Using the unnamed code and PBE+D3(BJ), the ionisation energy of 9 sheets that contain chlorine is calculated one candidate at a time until a value of 7.6 eV within 0.1 eV is found.

Listed below is the band gap of every candidate, as known from earlier calculations.

| candidate | form | band gap (eV) |
|---|---|---|
| PdPtCl4 | 2 layers | 1.075 |
| CuCl2 | single layer | 0.241 |
| NaNbCl6 | 2 layers | 2.288 |
| MgCl2 | 2 layers | 5.909 |
| AlCl3 | 4 layers | 5.193 |
| LuYCl6 | 3 layers | 4.787 |
| GaTeCl | 2 layers | 2.216 |
| Zr2TiSnN4Cl4 | 2 layers | 1.347 |
| Re3Se4Cl | single layer | 1.169 |

The choice is guided by earlier results for sheets that contain chlorine, in which a larger band gap mostly came with a higher ionisation energy.

The first candidate is AlCl3, with a calculated ionisation energy of 7.8 eV. A smaller band gap is sought because the last value is too high. The candidate LuYCl6 (4.787 eV) is taken and gives 8.2 eV. A step away from the target is seen for LuYCl6, against the rule of thumb. The band gap is thus not all that matters. The search is resumed. With the result too high, NaNbCl6 is calculated next, as its band gap of 2.288 eV is smaller. The value obtained is 7.6 eV. This is the crystal that was looked for. The search is concluded after three runs.